Using PBEsol in GPAW, we work through 15 point defects in crystals that contain arsenic, one at a time, in search of a change in volume per atom of 0.90 % within 0.20 %. Previous calculations already determine the distance to the site's neighbours for every candidate, which the table summarises.

```
candidate    crystal structure                                                                defect  mean distance to neighbours (Å)
K4HgAsP                    R3m                                            Si-doped, cell of 28 atoms                             2.44
Al2In3As2P3                 Cm                                                              16.7% Si                             2.55
AlGa3As3P                   Cm                                                              8.33% Ge                             2.48
Al4GaAs5                  Imm2                                             S-doped, cell of 30 atoms                             2.46
AlGa2Sb2As              Cmc2_1                                                              12.5% Te                             2.73
Al3SbAsP                  P3m1  Te-doped, +2.4% biaxial strain in the (0001) plane, cell of 24 atoms                             2.71
Si3As4                   P-43m                                            Sn-doped, cell of 28 atoms                             2.60
Al4As3P                   Pmm2    C-doped, −2.4% biaxial strain in the (001) plane, cell of 32 atoms                             1.99
Al2SbAs                  P-4m2                                                                25% Sn                             2.63
Al2InAsP2                 P3m1                                            Mg-doped, cell of 24 atoms                             2.49
AlGaSbAs                  Pmm2                                            Pb-doped, cell of 32 atoms                             2.82
Al3In2As5                 Imm2                                                                10% Ge                             2.54
K3Li3AsP                   R3m                                            Te-doped, cell of 32 atoms                             2.65
AlInSbAs                  P3m1                                            Ge-doped, cell of 36 atoms                             2.64
Al2In3AsP4                  Cm                                            Zn-doped, cell of 30 atoms                             2.38
```

Earlier results establish a rule that holds for point defects in crystals that contain arsenic: the distance to the site's neighbours and the change in volume per atom mostly rise together. This rule steers the search.

We begin with Ge-doped AlInSbAs, which gives 0.41 %. To bring the result up, we take a crystal with a larger distance to the site's neighbours, namely Te-doped Al3SbAsP at 2.71 Å. Its result is -0.74 %. For Te-doped Al3SbAsP, the result departs from the target despite the rule of thumb. The distance to the site's neighbours alone does not determine the outcome. Since the result is too low, the next candidate has a larger distance to the site's neighbours. We choose Pb-doped AlGaSbAs (2.82 Å) and obtain 2.52 %. A straight line through the last two results puts the target at a distance to the site's neighbours of about 2.77 Å. Of the remaining candidates, AlGa2Sb2As with 12.5% Te comes closest, with 2.73 Å, and gives 0.93 %. The result matches the target within the tolerance, which identifies this crystal as the one sought.